# Screening crystals of two elements by band gap

We have been working through 11 crystals of two elements to find one with a band gap of 2.3 eV, within 0.3 eV, by calculating the band gap of each candidate in turn with PBE+D3(BJ) in VASP. The structures used here were relaxed beforehand with PBE. We started from the known mean atomic mass of all candidates, given in the table below.

```
candidate,mean atomic mass (u)
Ga2O3 (R-3c),37
CsI3 (Pnma),128
GaSb (zinc blende),96
Ag2Te (F-43m),114
MgS (P3m1),28
AgAu4 (Immm),179
AlF3 (ReO3 type),21
LaI3 (P6_3/m),130
CsBi (P2_1/c),171
CaF2 (Pmc2_1),26
LaMg (CsCl type),82
```

The selection was guided by the trend seen earlier for crystals of two elements, in which a higher mean atomic mass mostly comes with a smaller band gap. The search opened with AgAu4, which gave 0.0 eV. With the value below the target, we moved to CsI3, whose mean atomic mass of 128 u is lower, and found 1.9 eV. The last two results, joined by a straight line, suggest a mean atomic mass of about 117 u. The nearest remaining candidate is Ag2Te (114 u), for which we found 0.0 eV. The value for Ag2Te went the wrong way, contrary to the rule we had assumed, so other influences besides the mean atomic mass must play a part. We kept searching. Since the value lay below the target, the next candidate was Ga2O3, which has a lower mean atomic mass of 37 u, and its calculation returned 2.4 eV. The search therefore stopped with this crystal as the one being looked for.